**Searching over the biaxial strain in the (001) plane for a wanted mean nearest-neighbour distance of In3Ag (I4/mmm)**

The mean nearest-neighbour distance of In3Ag (I4/mmm) depends on the biaxial strain in the (001) plane. We look for the biaxial strain in the (001) plane that gives 3.1336 Å, within 0.0009 Å. For this we run LDA calculations in SIESTA. The runs are limited to -2, -1, 0, +1 and +2 %.

At -2 %, the first run gives 3.0941 Å. The result so far is too low. We know that stretching a crystal usually moves its atoms apart. So the next run uses 0 %. It gives 3.1300 Å. We moved toward the target but did not reach it. We continue to +1 %. This gives 3.1319 Å. The last two runs give a linear estimate of about +1.9 %. The nearest available setting is +2 %. There we get 3.1342 Å. This value is close enough to the target. No further runs are needed.